Which of 12 crystals of three elements has a density of 7.9 g/cm³, within 0.2 g/cm³? To find out, the density was calculated for one candidate after another with PBE+D3(BJ) in VASP 6.6.1. The mean atomic mass was already available for all the candidates and is listed below.

| candidate | structure | mean atomic mass (u) |
|---|---|---|
| H2SeBr | P4/mmm | 40 |
| H6C2O | P1 | 5 |
| H4BrN | P-43m | 16 |
| Cs2SnI6 | Fm-3m | 127 |
| Ca2PtS2 | P-3m1 | 68 |
| LaIrSi3 | I4mm | 83 |
| PbTiO3 | cubic perovskite | 61 |
| BaTiO3 | cubic perovskite | 47 |
| PtSeS | P3m1 | 102 |
| PCS4 | F-43m | 29 |
| SrAlSi | P-6m2 | 48 |
| CaLiF3 | cubic perovskite | 21 |

In earlier results for crystals of three elements, the mean atomic mass and the density mostly rise together, with a higher mean atomic mass going with a higher density, and this guided the choice.

I began with CaLiF3, which gives 3.4 g/cm³. Since the result is too low, I moved to LaIrSi3, whose mean atomic mass is higher at 83 u, and this gives 7.8 g/cm³. This lies close enough to the target of 7.9 g/cm³, so the search ended with this crystal after two runs.